## Crystals of space group P3m1: which one has the wanted band gap

The target is a band gap of 1.4 eV, with a tolerance of 0.1 eV. There are 8 crystals of space group P3m1 to choose from. Each band gap comes from an HSE06 calculation in VASP 6.6.1. Before these calculations, all structures had been relaxed with PBE.

The mean atomic mass is already known for each candidate. It is listed below.

```
candidate     mean atomic mass (u)
ZnSn2S3                         66
ZnCdHg4Te4S2                   130
B3SbAsP                         43
Al2InSb2As                      81
Al3Sb2As                        67
In3AsPN                         77
Y2Al5BN8                        27
Al3InN4                         31
```

For crystals of space group P3m1, earlier data link mean atomic mass and band gap in opposite directions. A higher mean atomic mass mostly comes with a smaller band gap. The search follows this link. For ZnCdHg4Te4S2, the first candidate, the band gap is 0.0 eV. This lies below the target. Next is Al2InSb2As, whose mean atomic mass is lower, at 81 u. Its result is 0.3 eV. The value falls short of the target. The search moves to a lower mean atomic mass. B3SbAsP has 43 u and gives 1.1 eV. The last result is too low. A lower mean atomic mass should help, so Al3InN4 (31 u) is calculated. It gives 2.5 eV. Result: none found. The mean atomic mass sought lies between 31 u and 43 u, judging by the search rule and the data gathered. Every candidate inside that window has already been tried. The best result belongs to B3SbAsP, at 1.1 eV.